Finding the pressure that gives ScZrNi3Ru3 (P-4m2) a target density

Target: a density of 9.885 g/cm³ for ScZrNi3Ru3 (P-4m2), within 0.020 g/cm³. Setting varied: pressure. Each run is calculated with LDA in VASP. Runs are available only at the following settings: 0, 2.5, 5 and 7.5 GPa.

Starting at 0 GPa, the run returns 9.589 g/cm³. It is known that pressure raises the density. As the value so far is too low, 2.5 GPa is the appropriate next setting. It yields 9.695 g/cm³.

The linear estimate from the last two runs is about 7.0 GPa. The run at 7.5 GPa, the closest available setting, gives 9.898 g/cm³. That lies within the tolerance, which ends the search.